### Selection of a crystal with a target density from crystals of space group P-43n that contain oxygen

The aim is to identify which of 8 crystals of space group P-43n that contain oxygen has a density of 3.532 g/cm³ within 0.100 g/cm³. Candidates are calculated one after another with r2SCAN in VASP 6.6.1. Known values of the mean atomic mass for the candidates are collected in the table below.

```
candidate  mean atomic mass (u)
Au3SbO4                      97
K3SbO4                       38
Ag3NO4                       50
Ag3AsO4                      58
Ag3SbO4                      64
Na3SbO4                      32
Li3SbO4                      26
Ag3PO4                       52
```

In earlier results for crystals of space group P-43n that contain oxygen, the density is mostly higher when the mean atomic mass is higher. The selection of candidates is based on this. The search starts with Ag3SbO4, which gives 6.863 g/cm³. This result is above the target, so a crystal with a lower mean atomic mass is taken next: Na3SbO4, whose mean atomic mass is 32 u. It gives 3.560 g/cm³. With this result inside the tolerance, the crystal is identified as the one sought, after two runs.